Target: Debye temperature of 527.62 K (tolerance 10.00 K). Candidates: 8 crystals of space group F-43m. Method: LDA, CP2K, one candidate per run. The candidates and their known mean atomic mass:

```
candidate    mean atomic mass (u)
SiCO4                       17.35
SiGeO4                      27.45
RbKAlAgF6                   37.34
CsRbAgSbCl6                 66.07
SnSiO4                      35.13
TiSiO4                      23.32
ZrSiO4                      30.55
ZnIn4CdO8                   54.65
```

The choice of the next candidate follows a trend seen in earlier results for crystals of space group F-43m: a higher mean atomic mass mostly comes with a lower Debye temperature.

First calculated: SiCO4, with a Debye temperature of 785.73 K.

The result exceeds the target. The next choice, RbKAlAgF6, has a higher mean atomic mass of 37.34 u and gives 278.95 K.

Fitting a straight line to the last two points gives a mean atomic mass of about 27.53 u. SiGeO4, at 27.45 u, is the nearest match left. It yields 527.66 K.

This crystal is the one that was looked for.